### Tuning the volume per atom of V5SiB2 (I4/mcm) by strain along [110] under uniaxial stress

Goal: find the strain along [110] under uniaxial stress at which the volume per atom of V5SiB2 (I4/mcm) reaches 11.36 Å³, within 0.01 Å³. Calculated with MACE-MPA-0 in MACE 0.3.16. We can compute at 0, +1, +2 and +3 % and at no other settings.

First calculation at +3 % gives 11.52 Å³. Value too high at this point. Stretching a crystal usually gives it more volume, so we try +1 % next. The run gives 11.41 Å³. A line through the last two points hits the target near +0.1 %. Closest option is 0 %. Got 11.36 Å³. This is within the tolerance of the target. The search ends.